The question is at which share of S replaced by Se the maximum zone-centre vibration frequency of PbS (rock salt) reaches 104.0 cm⁻¹, within 2.0 cm⁻¹. It is answered by PBEsol calculations in SIESTA. The runs are restricted to 0, 25, 50, 75 and 100 %.

First, 50 % is tried. This gives 110.3 cm⁻¹. The result is too high, and the direction cannot be told from a single run. At 75 %, 103.6 cm⁻¹ is then found.

With this, the target of 104.0 cm⁻¹ is met within the tolerance, and the search is ended. Between the runs, interpolation gives about 73.5 % for exactly 104.0 cm⁻¹.